**Biaxial strain in the (001) plane as a means of setting the strain normal to the plane of InS (C2/m)**

For InS (C2/m), the question is which biaxial strain in the (001) plane brings the strain normal to the plane to 2.6 %, within 0.3 %. This is answered by calculations with r2SCAN+rVV10 in the unnamed code. Runs are limited to -1, -0.5, +0.5 and +1 %, and no intermediate settings are available.

We begin at +0.5 %, which gives -1.3 %.

So far the value is too low. It is known that a crystal that is stretched in a plane usually gets thinner across it. The search therefore moves to -1 %, which gives 2.6 %.

The deviation from the target is now within the tolerance. In all, two runs were made.